To determine which of 11 crystals of space group C2/c that contain nitrogen has a minimum direct gap of 2.5 eV (tolerance 0.1 eV), successive PBEsol calculations were performed in VASP, one candidate at a time. Values of mean nearest-neighbour distance for each candidate, taken from earlier calculations, are listed below.

```
candidate  mean nearest-neighbour distance (Å)
Mg3Al2N4                                  1.98
YGa2N3                                    2.08
AlIn2N3                                   2.14
YIn2N3                                    2.31
SrC2N2O2                                  1.40
SrSe2C2N2                                 1.57
Ca2VN3                                    1.99
YWN3                                      1.92
CsReN2F2                                  2.01
Hf2N2O                                    2.07
YAl2N3                                    2.05
```

For crystals of space group C2/c that contain nitrogen, previous calculations indicate that those with a larger mean nearest-neighbour distance mostly have a smaller minimum direct gap, and the next candidate was chosen on this basis.

We began with CsReN2F2, for which the minimum direct gap was calculated to be 1.1 eV.

To raise the value, a candidate with a smaller mean nearest-neighbour distance was selected. SrSe2C2N2, with 1.57 Å, gave 3.3 eV.

Since the value was too high, YWN3 was calculated next, its mean nearest-neighbour distance of 1.92 Å being larger. The result was 2.5 eV.

This crystal thus satisfies the target of 2.5 eV and concludes the search.